Selection among crystals of four elements of a crystal with a prescribed effective electron mass

It is asked which of 16 crystals of four elements has an effective electron mass of 0.548 mₑ, within 0.030 mₑ. The effective electron mass is calculated with GLLB-SC in GPAW 26.7.0 for one candidate at a time. The geometries had been obtained in advance by relaxation with PBEsol.

From earlier calculations, the minimum direct gap is known for each of the candidates. The table below gives these values.

| candidate | structure | minimum direct gap (eV) |
|---|---|---|
| KAg2PS4 | I-42m | 2.97 |
| HfSi4GeN8 | F-43m | 4.87 |
| Cs2LiBiBr6 | Fm-3m | 5.18 |
| HfSiGe4N8 | C2/m | 2.14 |
| Cs2LiVS4 | Fddd | 2.74 |
| SiGe4SnN8 | R3m | 3.21 |
| Al2GaInSe6 | Pm | 1.97 |
| Mg3ZnSeS3 | Pmm2 | 4.82 |
| B3SbAsP | P3m1 | 1.80 |
| LiNbZnO4 | P4_122 | 5.37 |
| AgCNO | R3m | 3.74 |
| KLiI2O8 | R-3m | 4.84 |
| ZnCdSeS | R3m | 2.27 |
| SrAlGeH | P3m1 | 2.08 |
| Sr2BIN2 | R-3m | 5.56 |
| ZrSi2GeO8 | C2 | 7.96 |

The selection makes use of the observation, from earlier results for crystals of four elements, that a larger minimum direct gap is mostly accompanied by a larger effective electron mass. As the first candidate, SiGe4SnN8 is taken. Its effective electron mass comes out as 0.208 mₑ. A crystal with a larger minimum direct gap is needed because the last value is too low. The choice falls on Mg3ZnSeS3 (minimum direct gap 4.82 eV), which gives 0.275 mₑ. To raise the result, a crystal with a larger minimum direct gap is required, and LiNbZnO4, with 5.37 eV, is selected. It gives 0.885 mₑ. A linear estimate from the last two results puts the target at a minimum direct gap of about 5.07 eV. The closest remaining candidate is Cs2LiBiBr6 (5.18 eV), for which 0.554 mₑ is obtained. This crystal is therefore the one that was sought, and the search ends.